## Searching crystals that contain gold for a given mean nearest-neighbour distance

The question here is which of 14 crystals that contain gold reaches a mean nearest-neighbour distance of 2.68 Å, within 0.04 Å. Candidates are calculated one after the other with rev-vdW-DF2, using VASP. For every candidate, the mean atomic mass is already known. It is given in the following table.

| candidate | mean atomic mass (u) |
|---|---|
| Au2WS4 (C2/m) | 100.9 |
| TlAuH4 (Cmmm) | 67.6 |
| AuO2F6 (P-1) | 38.1 |
| AgAu3S8 (Amm2) | 79.6 |
| BeAu2SiC2 (P-6m2) | 75.8 |
| Y2AlAuSe5 (P3m1) | 88.5 |
| Al2Au (antifluorite) | 83.6 |
| GaAuO2 (R3m) | 74.7 |
| InAuO2 (P4mm) | 85.9 |
| NiCuAuSn (Pmn2_1) | 109.5 |
| YAuH4 (Cmmm) | 48.3 |
| In2Au (antifluorite) | 142.2 |
| AuPb2SbTe5 (P3m1) | 152.3 |
| InAu2 (P6_3/mmc) | 169.6 |

Earlier results for crystals that contain gold show that those with a higher mean atomic mass mostly have a larger mean nearest-neighbour distance. This guides the choice of candidates.

The search starts with TlAuH4, whose mean nearest-neighbour distance turns out to be 1.87 Å.

Too low, so the next choice is In2Au, whose mean atomic mass is higher (142.2 u). The result is 2.87 Å.

To bring the result down, the search picks a crystal with a lower mean atomic mass: NiCuAuSn (109.5 u). It gives 2.68 Å.

It matches the target of 2.68 Å, so the search ends here.